### Crystals of space group R3m: search for a given maximum zone-centre phonon frequency without LO shift

To find which of 14 crystals of space group R3m reaches a maximum zone-centre phonon frequency without LO shift of 346.82 cm⁻¹ within 20.00 cm⁻¹, we ran PBEsol calculations in the unnamed plane-wave code, one candidate at a time.

The bulk modulus of each candidate was already known from earlier calculations and is listed below.

| candidate | bulk modulus (GPa) |
|---|---|
| Ga5SbAsP3 | 71.2 |
| Al3Ga2As5 | 71.2 |
| V2Ru3Ge2 | 231.4 |
| PtSn3SeS7 | 41.9 |
| AgInTe2 | 42.7 |
| Al2GaIn2Sb5 | 48.0 |
| ZrVC | 166.9 |
| Zn3BeSeS3 | 78.9 |
| Ti2GaN | 169.8 |
| CuAgSn | 89.9 |
| TiWN | 273.5 |
| TaMoN | 302.2 |
| Zn4CdTeSe4 | 57.3 |
| Al4GaAsP4 | 83.3 |

We used a trend from earlier results for crystals of space group R3m: those with a higher bulk modulus mostly have a higher maximum zone-centre phonon frequency without LO shift.

1. The search began with Ti2GaN. Its maximum zone-centre phonon frequency without LO shift was 615.77 cm⁻¹.
2. This was too high, so a crystal with a lower bulk modulus came next: PtSn3SeS7, whose bulk modulus is 41.9 GPa. It gave 335.35 cm⁻¹.

It was within the tolerance, so this crystal was the one sought and the search stopped.